Adjustment of share of In replaced by Al to reach a target entropy at 298 K in InP (zinc blende)

For InP (zinc blende), the share of In replaced by Al is sought at which the entropy at 298 K equals 21.23 J/(K·mol of atoms) within a tolerance of 0.60 J/(K·mol of atoms). The entropy at 298 K is calculated with PBEsol using Quantum ESPRESSO. Calculations are available only at 0, 25, 50, 75 and 100 %.

The first run, at 75 %, gives 23.89 J/(K·mol of atoms). The value is too high, and one run alone does not indicate the direction of change. A second run at 100 % is therefore made, giving 21.18 J/(K·mol of atoms). With this result inside the tolerance, the search is complete after two runs. By interpolation between the runs, the exact target of 21.23 J/(K·mol of atoms) would correspond to about 99.5 %.